## Crystals of four elements screened for a target band gap

Which of 12 crystals of four elements has a band gap of 0.94 eV, within 0.20 eV? To answer this, the band gap is calculated with r2SCAN+D3(BJ) in GPAW 26.7.0 for one candidate after another. Structural relaxation was done in advance with PBE, and these calculations start from the relaxed structures.

The table below lists the mean atomic mass of each candidate, which is already known.

```
candidate,structure,mean atomic mass (u)
BaGaCuF6,P312,43
Li4H3BrO3,P2_1/m,14
Ga3InAsN3,P3m1,55
AlInSbAs,R3m,85
CuBiSCl2,Cmcm,75
Al4AsPS3,P-6m2,34
Al2Ga3InN6,Cm,38
InBAsP,Pmm2,58
K2SnH6O6,R-3,20
K4LiGaF8,C2/m,28
Al4GaInSb6,P3m1,85
AlInSbAs,Pmn2_1,85
```

In earlier results for crystals of four elements, the mean atomic mass and the band gap mostly move in opposite directions, so that a higher mean atomic mass tends to mean a smaller band gap. The candidates are picked with this in mind.

We start with InBAsP, which gives 0.00 eV. The result is below the target. We therefore move to a crystal with a lower mean atomic mass, namely BaGaCuF6 (43 u), which gives 0.82 eV. This is the crystal the search was looking for.